The aim is to find the biaxial strain in the (0001) plane at which ZnHg4Se5 (R3m) has a strain normal to the plane of 0.4 %, to within 0.1 %. Each run uses PBEsol in VASP. Calculations are available only at -1, -0.5, +0.5 and +1 %.

Starting at -1 %, the calculation returns 0.9 %.

The current result is too high, and a crystal that is stretched in a plane usually gets thinner across it. This points to -0.5 % as the next setting. The run there gives 0.4 %.

This is within the tolerance, and the search ends.